Question: which of 12 crystals that contain barium has a volume per atom of 32.947 Å³, within 0.800 Å³? The volume per atom is calculated with PBE in VASP 6.6.1, one candidate at a time.

Each candidate is listed with its mean atomic mass, which is already known.

```json
[
  {"candidate": "Ba5Ge3H", "structure": "I4/mcm", "mean atomic mass (u)": 100.62},
  {"candidate": "BaSrCaMgGe2O8", "structure": "P3m1", "mean atomic mass (u)": 40.18},
  {"candidate": "Ba3Mn4Si16", "structure": "I4/mmm", "mean atomic mass (u)": 47.00},
  {"candidate": "BaS", "structure": "rock salt", "mean atomic mass (u)": 84.70},
  {"candidate": "BaSn5", "structure": "P6/mmm", "mean atomic mass (u)": 121.81},
  {"candidate": "Ba2Co4Ge5", "structure": "Cmcm", "mean atomic mass (u)": 79.41},
  {"candidate": "BaTiSnPbO6", "structure": "Imm2", "mean atomic mass (u)": 60.71},
  {"candidate": "Ba2SrHf2TiO9", "structure": "Cmmm", "mean atomic mass (u)": 60.74},
  {"candidate": "Ba2VAlO6", "structure": "P4/mmm", "mean atomic mass (u)": 44.86},
  {"candidate": "BaSi2", "structure": "I4_1/amd", "mean atomic mass (u)": 64.50},
  {"candidate": "Ba2Ca2Cu3HgO8", "structure": "P4/mmm", "mean atomic mass (u)": 54.63},
  {"candidate": "Ba2SrHf3O9", "structure": "P-3m1", "mean atomic mass (u)": 69.45}
]
```

In earlier results for crystals that contain barium, mean atomic mass and volume per atom mostly rise together, with a higher mean atomic mass corresponding to a larger volume per atom. Candidates are chosen accordingly.

1. The first candidate is BaSrCaMgGe2O8. Its volume per atom comes out as 14.053 Å³.
2. The result is too low. Ba5Ge3H, with a higher mean atomic mass of 100.62 u, follows and gives 33.818 Å³.
3. Above target, so the next choice is BaS, with a lower mean atomic mass of 84.70 u. It yields 33.634 Å³.

With a deviation from 32.947 Å³ inside the tolerance, this crystal is the one sought.